So, for FeNiPt (P3m1): which biaxial strain in the (0001) plane brings its mean nearest-neighbour distance to 2.543 Å, to within 0.001 Å? We'll work it out with PBE, using VASP. The runs are limited to -1.5, -1, -0.5 and 0 %, with nothing in between.

First try: 0 %, which gives 2.547 Å. So far the result is too high. The physics helps here: stretching a crystal usually moves its atoms apart. Following that, we pick -1 %, which comes out at 2.539 Å. A straight line through the last two runs hits the target at about -0.50 %. The nearest setting we can use is -0.5 %, which gives 2.543 Å. That lands inside the tolerance around the target of 2.543 Å, so we stop.